Biaxial strain in the (0001) plane as a control on the density of NaCNO (R3m)

This search looks for the biaxial strain in the (0001) plane that brings the density of NaCNO (R3m) to 1.854 g/cm³ within 0.005 g/cm³. All runs use PBEsol in Quantum ESPRESSO 7.5. Only the settings -1.2, 0, +1.2 and +2.4 % were available for the runs.

At 0 %, the first run yields 1.890 g/cm³. It is known that stretching a crystal usually lowers its density. With the current value too high, this points to +1.2 %, and the result there is 1.855 g/cm³. Here the target of 1.854 g/cm³ is met within the tolerance, after two runs in total.